# Adjusting biaxial strain in the (001) plane to reach a target band gap in In2Si2O7 (C2/m)

At which biaxial strain in the (001) plane does the band gap of In2Si2O7 (C2/m) reach 4.841 eV, within 0.020 eV? Calculations with HSE06@PBE in GPAW answer the question. The calculations start from structures that had already been relaxed with PBEsol. Calculations are available only at -2, -1, 0, +1 and +2 %.

At 0 %, the first calculation gives 4.696 eV. As the value falls short of the target and the direction is not yet known, the next run is at −2 %. It gives 4.839 eV. The target is reached within the tolerance, and the search finishes here.